# Finding the biaxial strain in the (0001) plane at which TiCrAlC (P-3m1) reaches the wanted in-plane stress

The task is to find the biaxial strain in the (0001) plane giving TiCrAlC (P-3m1) an in-plane stress of 4.07 GPa, to within 0.50 GPa. Runs are done with PET-MAD-S 1.6 in UPET 0.3.1. Calculations can be run at -2, -1, +1 and +2 % and at no other settings.

At -1 %, the first run gives -2.58 GPa. The value so far is too low. Since more stretching needs more tensile stress, the next run used +1 %, which gave 2.17 GPa. A straight line through the last two results meets the target at about +1.8 %, so we run at the nearest available setting, +2 %, and get 4.25 GPa. The target, 4.07 GPa, is met within tolerance. Search complete.